# Thickness of a film with (11-20) faces needed for a given work function in TiMoN2 (P-6m2)

Which thickness of a film with (11-20) faces gives TiMoN2 (P-6m2) a work function of 4.046 eV, within 0.007 eV? Runs with PBE in VASP settle it. Calculations can be done at 4.3, 5.7, 7.2 and 8.6 Å and at no other setting.

First run: 5.7 Å, result 3.983 eV. The value is below the target. With one run the direction is unknown, so a second run follows at 7.2 Å. It gives 4.024 eV. The last step went the right way but not far enough. At 8.6 Å, further on, the result is 4.041 eV. That result is close enough to 4.046 eV. The search stops after three runs.